Screening crystals of space group R3 that contain oxygen for a target minimum direct gap

Which of 14 crystals of space group R3 that contain oxygen has a minimum direct gap of 5.21 eV within 0.10 eV? Minimum direct gap is calculated one candidate at a time with r2SCAN in GPAW. Structures were relaxed beforehand with PBE.

Candidates and their known mean atomic mass:

\begin{tabular}{lr}
\hline
candidate & mean atomic mass (u) \\
\hline
LiTa2AgO6 & 57 \\
ScAlBi2O6 & 59 \\
TaNbAg2O6 & 59 \\
CaSc2HfO6 & 40 \\
Sc2AlGaO6 & 28 \\
AlBi3O6 & 75 \\
Cd2SiGeO6 & 42 \\
NiSbO3 & 46 \\
KLiTa2O6 & 50 \\
AlGa3O6 & 33 \\
ScAlIn2O6 & 40 \\
AlGa2InO6 & 38 \\
Cd2GeSnO6 & 51 \\
LuAl2GaO6 & 39 \\
\hline
\end{tabular}

Previous results for crystals of space group R3 that contain oxygen mostly pair a higher mean atomic mass with a smaller minimum direct gap, and candidates are chosen accordingly. Candidate 1 is LuAl2GaO6, with a minimum direct gap of 4.42 eV. Since the target is undershot, the next candidate is Sc2AlGaO6, whose mean atomic mass is lower at 28 u, and it returns 5.16 eV. This crystal is the one looked for, and the search ends here.